Finding the share of N replaced by Si that gives InN (rock salt) a desired lattice parameter a

To find out which share of N replaced by Si gives InN (rock salt) a lattice parameter a of 4.652 Å, within 0.030 Å, we carry out a series of r2SCAN calculations in VASP 6.6.1. Calculations are available only at the following settings: 0, 6.25, 12.5 and 25 %.

Starting at 25 %, the result is 5.281 Å. Starting at the limit of the range, the first run gave too high a value. The remaining settings all lie on one side of it. Of these, 6.25 % comes next. Its run gives 4.737 Å. We are closer but not there yet, so the next run goes further, to 0 %. It yields 4.662 Å. This is within the tolerance, so the search ends here after three runs.